## Sn7C (P-43m): biaxial strain in the (001) plane required for a target mean nearest-neighbour distance

The task is to find the biaxial strain in the (001) plane that brings the mean nearest-neighbour distance of Sn7C (P-43m) to 2.502 Å, within 0.002 Å, with r2SCAN calculations in the unnamed plane-wave code. No settings other than -4.5, -3, -1.5 and 0 % were accessible to the calculations.

At -4.5 %, the first run yields 2.474 Å. Since stretching a crystal usually moves its atoms apart and the present value is too low, -3 % is the natural next setting. It yields 2.485 Å. A linear estimate from the last two runs puts the target near -0.7 %. The closest setting available is 0 %, which gives 2.506 Å. The target lies between the results at -3 % and 0 %, so the next run is at -1.5 %, between them. It gives 2.496 Å. Between the neighbouring settings -1.5 % and 0 % the value passes through the target of 2.502 Å, but neither result is within the tolerance. Of the two, 0 % comes closest, with 2.506 Å. Interpolating linearly, the target would be reached near -0.6 %.